Here is how I searched 15 crystals of space group Pm for an effective hole mass of 0.71 mₑ, within 0.09 mₑ. The runs used rev-vdW-DF2 in VASP 6.6.1, one candidate at a time. From earlier calculations, the candidates have the following band gaps.

```
candidate,band gap (eV)
Ag2C2SN2O,1.992
InSbS,0.690
W4Te5Se3,0.770
WMoTeS3,0.861
AlB5As6,0.554
WSiP2O8,1.007
Ge4Sn4Te2Se5S,0.556
Mo4Te5SeS2,0.544
WSiAs2O8,2.092
GeSn3Se4,0.466
Bi4Se3SCl4,1.627
W4Te3Se5,0.822
Ge2Sn6Te2Se5S,0.617
Ge5Sn3TeSe7,0.541
W2Mo2Te6SeS,0.602
```

Earlier results for crystals of space group Pm show that those with a larger band gap mostly have a larger effective hole mass. I used that to pick the next candidate. I started with Bi4Se3SCl4, which gave 2.44 mₑ. That is too high, so I picked a crystal with a smaller band gap: GeSn3Se4, at 0.466 eV. It gave 0.24 mₑ. The last two results, on a straight line, call for a band gap near 0.714 eV. Among the remaining crystals, InSbS is closest with 0.690 eV. Its result was 0.70 mₑ. InSbS comes out at 0.70 mₑ, which meets the target. That took three runs.